This protocol describes a search through 16 crystals of four elements for a longitudinal speed of sound of 5.594 km/s, within 0.100 km/s. The candidates are calculated one by one with MACE 0.3.16 at the MACE-MPA-0 level. The table below lists the mean atomic mass of each candidate, which is already known.

| candidate | mean atomic mass (u) |
|---|---|
| MgZn2Te2Se (Cm) | 81.5 |
| AlIn2AuSb4 (P-4m2) | 117.6 |
| Na4TiSnO6 (C2) | 29.5 |
| In2BAsP2 (I-4m2) | 62.9 |
| Ba2LiReO6 (Fm-3m) | 56.4 |
| Al3Pd2Pt2Ge (P1) | 94.6 |
| ZrHfGe2O8 (P422) | 45.2 |
| ZrHfCoP (P-1) | 89.9 |
| Al2In4PN5 (P3m1) | 51.2 |
| TaNbCr2O8 (Imm2) | 42.2 |
| Sr2TiRuS6 (I4/m) | 51.7 |
| Bi2Sb2Te3Se3 (Pm) | 128.1 |
| CaMnPBr (P4/mmm) | 51.5 |
| AlGa4As4P (I-4m2) | 63.7 |
| Mn2ZnFeC (P4/mmm) | 48.6 |
| HfV2NiSi4 (Pm) | 56.4 |

Earlier results for crystals of four elements show that those with a higher mean atomic mass mostly have a lower longitudinal speed of sound. This guides the choice of the next candidate.

For TaNbCr2O8, the first candidate, the longitudinal speed of sound is 7.220 km/s.

That is too high, so a crystal with a higher mean atomic mass is next: MgZn2Te2Se, with a mean atomic mass of 81.5 u. It gives 3.790 km/s.

A straight line through the last two results puts the target at a mean atomic mass of about 60.8 u. Of the remaining candidates, In2BAsP2 (62.9 u) comes nearest. It gives 4.346 km/s.

The value falls short of the target. A candidate with a lower mean atomic mass is Mn2ZnFeC (48.6 u), and its result is 6.273 km/s.

A straight line through the two latest points gives a mean atomic mass of about 53.6 u. The nearest candidate left is Sr2TiRuS6 (51.7 u), which gives 5.472 km/s.

The result is below the target. We therefore choose a candidate with a lower mean atomic mass, namely Al2In4PN5 (51.2 u), and obtain 5.684 km/s.

The search is complete: this is the crystal we were after, found after six runs.